### Finding the pressure at which ZnIn2SnO6 (P-6m2) reaches a target lattice parameter a

Here the pressure is varied until the lattice parameter a of ZnIn2SnO6 (P-6m2) comes to 3.50 Å, allowing 0.01 Å either way. Each run is an r2SCAN calculation in VASP. Only the following settings can be run: 0, 5, 10 and 15 GPa.

I started at 0 GPa, which gives 3.52 Å. So far the result is too high, and because pressure usually shortens the lattice parameters, the search moves to 10 GPa. That run gives 3.48 Å. From a straight line through the two most recent results, the target should be at about 5.0 GPa. The run at 5 GPa, as close as possible to that, gives 3.50 Å. That falls within the tolerance around the target, which ends the search.